Using r2SCAN+D3(BJ)-ATM in the unnamed code, we calculate the formation energy of 13 crystals of three elements one by one until a value of −1.454 eV/atom, within 0.100 eV/atom, is found. For each candidate, the mean atomic mass is available in advance, as listed below.

| candidate | mean atomic mass (u) |
|---|---|
| InClO (Fddd) | 55.4 |
| TaPBr8 (P2/m) | 85.1 |
| LiAg3O2 (R-3m) | 60.4 |
| InCuTe2 (P-4m2) | 108.4 |
| SiGeO4 (P-42_1m) | 27.5 |
| Sr2TiO4 (I4/mmm) | 41.0 |
| Nb3SnS8 (Imm2) | 54.5 |
| In3Sb2As (P3m1) | 110.5 |
| V2Pd3S8 (P-3m1) | 52.1 |
| SrZrO3 (I4/mcm) | 45.4 |
| Y3AlO6 (R3) | 39.0 |
| YAlO3 (R-3c) | 32.8 |
| LaNbO4 (P-4m2) | 49.3 |

The choice of candidates follows a trend from earlier results for crystals of three elements: a higher mean atomic mass mostly comes with a higher formation energy.

For TaPBr8, the first candidate, the formation energy comes out as −0.834 eV/atom.

To lower the result, we select LiAg3O2, with a lower mean atomic mass of 60.4 u. Its value is −0.578 eV/atom.

Contrary to the rule of thumb, LiAg3O2 moved the result away from the target. The mean atomic mass thus does not determine the outcome alone, and the search goes on. Since the result exceeds the target, the next candidate has a lower mean atomic mass. This is SrZrO3 (45.4 u), which gives −3.629 eV/atom.

The linear estimate from the last two results places the target near a mean atomic mass of 56.1 u. The closest remaining candidate is InClO, at 55.4 u, which yields −1.412 eV/atom.

This crystal meets the target, and no further candidates are examined.